Goal: a maximum gap near the Fermi level of 3.772 eV, within 0.100 eV, among 16 aluminium-doped crystals. Candidates are run singly with PBEsol in Quantum ESPRESSO 7.5. The distance to the site's neighbours of each candidate is known from earlier calculations and is listed below.

| candidate | crystal structure | defect | mean distance to neighbours (Å) |
|---|---|---|---|
| ZnCdSiGeO6 | R3 | Al-doped, cell of 40 atoms | 1.91 |
| Si3GeO8 | P2/m | Al-doped, cell of 48 atoms | 1.88 |
| SiC | zinc blende | Al-doped, cell of 32 atoms | 1.98 |
| ZrNiSn | I-4m2 | Al-doped, −1% biaxial strain in the (001) plane, cell of 24 atoms | 2.58 |
| SiPbC2 | P3m1 | Al-doped, cell of 48 atoms | 2.07 |
| Si5Ge | P2/m | Al-doped, cell of 24 atoms | 2.42 |
| In2CdO4 | spinel | Al-doped, cell of 28 atoms | 1.86 |
| Ga2InN3 | Cmc2_1 | Al-doped, cell of 24 atoms | 1.93 |
| Zn2HgTe2Se | I-4m2 | Al-doped, cell of 30 atoms | 2.64 |
| Si | diamond | Al-doped, cell of 32 atoms | 2.42 |
| Si2Ge3SnN8 | Imm2 | Al-doped, cell of 28 atoms | 2.00 |
| Na2MgZnAs2 | P-4m2 | Al-doped, −2% biaxial strain in the (001) plane, cell of 24 atoms | 2.77 |
| RuSi | P2_13 | Al-doped, cell of 32 atoms | 2.71 |
| Si4GeC5 | P3m1 | Al-doped, cell of 40 atoms | 1.97 |
| SiCO4 | P1 | Al-doped, cell of 24 atoms | 1.75 |
| Ge3Sb2O9 | – | Al-doped, sheet, cell of 28 atoms | 1.76 |

The choice is guided by earlier results for aluminium-doped crystals: where the distance to the site's neighbours is larger, the maximum gap near the Fermi level is mostly smaller.

Starting with Al-doped Si, the calculated maximum gap near the Fermi level is 0.390 eV. The result is below target. Next is Al-doped SiCO4, with a smaller distance to the site's neighbours of 1.75 Å, giving 5.970 eV. From a straight line through the last two points, the target lies at a distance to the site's neighbours of roughly 2.01 Å. Al-doped Si2Ge3SnN8, with 2.00 Å, comes closest and gives 2.159 eV. A straight line through the last two results puts the target at a distance to the site's neighbours of about 1.89 Å. Closest among those left is Al-doped Si3GeO8 (1.88 Å), which gives 3.810 eV. The target is met within the tolerance, and this crystal ends the search.